The task is to find, among 9 films that contain lanthanum, a crystal with a minimum direct gap of 2.1 eV, within 0.1 eV. Candidates are calculated one at a time with PBE in GPAW.

The table lists the mean nearest-neighbour distance of the candidates, as obtained in earlier calculations.

| candidate | crystal structure | film | mean nearest-neighbour distance (Å) |
|---|---|---|---|
| Na2LaLuS4(010) | C2/m | 10.1 Å | 2.716 |
| CaLaAlO4(100) | I4mm | 7.5 Å | 2.026 |
| LaTiTaO6(11-20) | P312 | 10.5 Å | 1.967 |
| LaAuO2(11-20) | R-3m | 5.8 Å | 2.100 |
| KLaTi2O6(100) | I-42m | 8.3 Å | 2.015 |
| LaYO3(11-20) | P3m1 | 7.6 Å | 2.221 |
| LaTi2TaO8(100) | I-4m2 | 10.6 Å | 1.879 |
| Li3LaSbP(11-20) | P3m1 | 8.9 Å | 2.628 |
| LaYSc2In2N6(110) | – | 10 Å, La at the surface | 2.236 |

Earlier results for films that contain lanthanum show that a larger mean nearest-neighbour distance mostly comes with a smaller minimum direct gap. This trend guides the choice of candidates. For Li3LaSbP(11-20), the first candidate, the minimum direct gap comes out as 0.9 eV. The result is too low. The next candidate, LaYSc2In2N6(110), has a smaller mean nearest-neighbour distance (2.236 Å) and gives 0.5 eV. With LaYSc2In2N6(110), the result moved away from the target instead of toward it. The mean nearest-neighbour distance evidently does not account for everything, and the search continues. With the result too low, the search turns to a smaller mean nearest-neighbour distance. LaTiTaO6(11-20), with 1.967 Å, gives 3.0 eV. Drawing a straight line through the two latest results gives a mean nearest-neighbour distance of roughly 2.064 Å. Among the candidates left, LaAuO2(11-20) (2.100 Å) is closest and gives 2.1 eV. This crystal therefore meets the criterion, and the search stops after four runs.